The search determines the pressure at which the lattice parameter c of MnFeH2O4 (Pmc2_1) reaches 9.705 Å to within 0.006 Å, using r2SCAN calculations in VASP. The computed data cover only the settings 0, 2, 4 and 6 GPa.

At 0 GPa the result is 9.750 Å.

The result is too high, and because pressure usually shortens the lattice parameters, the correction points toward 2 GPa. The run there gives 9.718 Å.

Continuing in the same direction to 4 GPa gives 9.687 Å.

The target of 9.705 Å falls between the results of the neighbouring settings 2 GPa and 4 GPa, and the search ends without a setting that meets it. Linear interpolation suggests about 2.8 GPa. Of the two, 2 GPa is closer, with 9.718 Å.